**Target effective electron mass: candidates among crystals of three elements**

We search 11 crystals of three elements for an effective electron mass of 0.34 mₑ, allowing 0.02 mₑ. The effective electron mass of each candidate is computed separately with PBEsol in VASP. Earlier calculations already provide the band gap for every candidate, listed here.

| candidate | structure | band gap (eV) |
|---|---|---|
| B2CS | I-42d | 1.179 |
| Al4PN3 | Pm | 0.466 |
| Al2SiO5 | Pnma | 4.989 |
| InAg7O4 | R-3m | 0.336 |
| Al7GaN8 | Cmmm | 3.383 |
| Li7BiO6 | R3 | 2.149 |
| Na3Li3Sb2 | P-6m2 | 0.969 |
| Ca2MgO3 | P-3m1 | 3.917 |
| Cd3PbF8 | Pm-3m | 2.702 |
| Na7LiSe4 | P-43m | 2.083 |
| KHBr2 | I4/mcm | 4.397 |

Among crystals of three elements, a larger band gap has mostly gone with a larger effective electron mass in earlier results, and the search uses this as a guide.

We begin with Al2SiO5, which gives 0.42 mₑ. Since the value is above the target, we turn to KHBr2, with a smaller band gap of 4.397 eV. It returns 0.34 mₑ. This is within the tolerance, so this crystal is the one sought.